The aim of this search is to find the biaxial strain in the (001) plane at which the band gap of Zn3Cd2TeSe4 (Imm2) reaches 0.377 eV, within 0.010 eV. The question is answered with revPBE calculations in SIESTA. The calculations are possible at the settings -3, -1.5, 0, +1.5 and +3 % and at no others.

The first calculation, at 0 %, gives 0.541 eV. Because the result is too high and a single run cannot reveal the direction to take, a further calculation follows at -3 %. It gives 0.374 eV.

This is close enough to the target to end the search, which took two runs in total. By interpolation between the calculated results, exactly 0.377 eV would correspond to a setting of about -2.95 %.